Uniaxial stress of GaInP2 (P3m1) as a function of strain along [0001] under uniaxial stress

At which strain along [0001] under uniaxial stress does the uniaxial stress of GaInP2 (P3m1) come to 0.84 GPa, within 0.10 GPa? I used MACE-MPA-0+D3(BJ) calculations in MACE to find out. My runs can be set up at -1, -0.5, +0.5 and +1 % and nowhere else.

The first run, at +0.5 %, gives 0.60 GPa. The current value is too low. From physics, more stretching needs more tensile stress. The next setting is therefore +1 %, and there the value is 1.18 GPa. Between the adjacent settings +0.5 % and +1 %, the results bracket 0.84 GPa, but both miss it by more than the tolerance. The closest is +0.5 %, which gives 0.60 GPa. Interpolating linearly, I would expect 0.84 GPa at about +0.71 %.